Screening of crystals that contain phosphorus for a chosen band gap

The question here is which of 10 crystals that contain phosphorus has a band gap of 2.21 eV, within 0.09 eV. I calculated the band gap for one candidate at a time with HSE06 in VASP. All structures had first been relaxed using r2SCAN. The search draws on the known mean atomic mass of each candidate, given in this table.

```
candidate           mean atomic mass (u)
Al3AsP2 (I-4m2)                     36.3
TaNb3P4 (C2)                        72.9
AlIn3SbAsP2 (Ima2)                  78.8
AlIn2SbP2 (P3m1)                    73.4
In8AsP7 (Cm)                        75.6
GaP (P4_2/mnm)                      50.3
Al6As5P (P3m1)                      47.3
ZrPbPI (R3m)                       114.1
SnBiPS6 (R3)                        61.2
CuAg2PS4 (I-4)                      54.8
```

In earlier results for crystals that contain phosphorus, those with a higher mean atomic mass mostly had a smaller band gap. I relied on this when choosing the next candidate. I began with In8AsP7, which gave 1.26 eV. As the result was below the target, the next candidate needed a lower mean atomic mass. GaP, with 50.3 u, gave 1.88 eV. I estimated the required mean atomic mass at about 36.8 u with a straight line through the last two points. Al3AsP2, at 36.3 u, was the closest match left and gave 2.18 eV. This crystal is the one that was sought, and the search ended after three runs.